The question addressed here is at which pressure the lattice parameter a of CoGe2 (Cmce) comes to 10.69 Å, allowing a deviation of 0.01 Å. Calculations with PBEsol, run in GPAW 26.7.0, are used to answer it. Runs can be carried out at 0, 2, 4 and 8 GPa and at no other settings.

The first run, at 0 GPa, gives 10.78 Å. The result up to here was too high. Given that pressure usually shortens the lattice parameters, the appropriate next setting was 4 GPa, and it gave 10.69 Å. That result lies close enough to the target of 10.69 Å, and no further runs were needed.